This search goes through 11 crystals that contain tin, calculating one maximum zone-centre phonon frequency without LO shift at a time with PBE in SIESTA 5.4.2, until one comes within 20.00 cm⁻¹ of 247.47 cm⁻¹.

For each candidate we already have the bulk modulus from previous calculations:

| candidate | bulk modulus (GPa) |
|---|---|
| BaSnO3 (cubic perovskite) | 128.5 |
| Cu3Ag3Sn2 (Pm) | 91.8 |
| Na2Sn2O3 (R-3m) | 33.7 |
| MgSnN2 (P3m1) | 108.8 |
| Sr2HfSnO6 (C2/m) | 147.5 |
| CdAg2Sn (P3m1) | 64.5 |
| BaSnS2 (R-3m) | 47.7 |
| Ba2ZrSnO6 (P4/mmm) | 139.7 |
| Ti2ZnSn (Pmmm) | 106.3 |
| MgAuSn (half-Heusler) | 68.5 |
| Ti3Sn (Cu3Au type) | 111.1 |

Among crystals that contain tin, earlier results suggest that the maximum zone-centre phonon frequency without LO shift is mostly higher when the bulk modulus is higher. The search makes use of this trend.

We begin with BaSnS2. Its maximum zone-centre phonon frequency without LO shift comes out as 226.06 cm⁻¹. Since the result is below the target, we look for a higher bulk modulus. CdAg2Sn, at 64.5 GPa, gives 152.24 cm⁻¹. The result for CdAg2Sn went the wrong way, despite the rule of thumb. The bulk modulus alone does not settle the question, so we keep searching. Since the result is below the target, we look for a higher bulk modulus. MgAuSn, at 68.5 GPa, gives 216.75 cm⁻¹. Too low. The next choice is Cu3Ag3Sn2, with a higher bulk modulus of 91.8 GPa, and it yields 181.71 cm⁻¹. The result for Cu3Ag3Sn2 moved away from the target, against the rule of thumb. So the bulk modulus is not all that counts. The search goes on. Since the result is below the target, we look for a higher bulk modulus. Ti2ZnSn, at 106.3 GPa, gives 255.13 cm⁻¹. With a result this close to 247.47 cm⁻¹, this crystal is the answer, found after five runs.